**Search among crystals of space group C2/m for a specified density**

This section searches 10 crystals of space group C2/m for one with a density of 6.095 g/cm³ within 0.100 g/cm³. Each candidate's density is calculated in turn with LDA, using CP2K 2026.2.

The table below lists the known mean atomic mass of each candidate.

```
candidate    mean atomic mass (u)
V2SeS                          53
Si4C                           25
MnBiSe2I                      110
Se                             79
MnPTe3                         94
Pb2TeSe                       155
CrAsSe3                        73
Ge4Te3Se                       94
Ca2Si2Te3S3                    62
SnH4N2F2                       21
```

Among crystals of space group C2/m, a higher mean atomic mass has mostly gone with a higher density in earlier results. This trend is used to choose which candidate to try. A first calculation, for Si4C, returns 2.724 g/cm³. This is too low, so a crystal with a higher mean atomic mass comes next: MnBiSe2I, whose mean atomic mass is 110 u. It gives 7.030 g/cm³. The result lies above the target. The next choice, MnPTe3, has a lower mean atomic mass of 94 u and gives 6.125 g/cm³. That matches the target of 6.095 g/cm³ to within tolerance, so this crystal is the one sought, found after three runs.